At which share of Cl replaced by Br does the density of AgCl (rock salt) come to 5.834 g/cm³, within 0.040 g/cm³? Runs with PBE in the unnamed code were made to find out. No runs were possible between or beyond the listed settings, which were 0, 25, 50, 75 and 100 %.

The first run, at 100 %, gave 6.259 g/cm³. With the first run already at the end of the available settings and its result too high, only one side was left to search. The run at 50 % followed and gave 5.835 g/cm³. This was within the tolerance, and the search ended after two runs.